To determine the share of Ga replaced by Cd at which Al2Ga4AsP5 (Pmm2) attains a distance to the site's neighbours of 2.5020 Å, within 0.0020 Å, a series of PBEsol calculations was carried out in the unnamed plane-wave code. Only the settings 0, 6.25, 12.5 and 25 % can be examined, as the runs are restricted to these values.

At 12.5 %, the initial run yields 2.5058 Å.

Since the value exceeds the target and one run gives no indication of direction, the next calculation is placed at 25 %, yielding 2.5389 Å.

The previous step went the wrong way, so the setting was moved in the opposite direction, to 0 %, where the value is 2.3642 Å.

Since the target falls between the values obtained at 0 % and 12.5 %, the setting 6.25 % is tried next, yielding 2.5009 Å.

This is close enough to the target of 2.5020 Å, and the search ended after four runs.

By interpolation, the value would equal 2.5020 Å precisely at approximately 7.65 %.